Pressure needed for a given volume per atom in TiSiO4 (F-43m)

Calculations with PBEsol, run in VASP, were used to find the pressure that brings the volume per atom of TiSiO4 (F-43m) to 20.335 Å³, allowing a deviation of 0.050 Å³. For this question the available runs cover 0, 1.5, 3 and 6 GPa only.

The first run, at 0 GPa, gives 20.606 Å³. So far the result is too high. It is known that pressure lowers the volume per atom, so 3 GPa is the natural next step, and it gives 20.105 Å³. A straight line through the last two runs reaches the target at about 1.6 GPa. The nearest available setting is 1.5 GPa, which gives 20.348 Å³. With this the result falls inside the tolerance, so no further runs are needed.